## Finding the pressure that gives Ga4PN3 (P-43m) a chosen density

This part searches for a value of the pressure that brings the density of Ga4PN3 (P-43m) to 5.26 g/cm³. Results within 0.03 g/cm³ count as a match. The method is PBE, and the program is VASP. The calculations can only be done at 0, 5, 10 and 15 GPa.

The first calculation is at 5 GPa. The result is 5.47 g/cm³. So far the result is too high. Since pressure raises the density, the next setting should be 0 GPa. The run with 0 GPa gives 5.28 g/cm³. This result is within the tolerance of the target. The search ends here.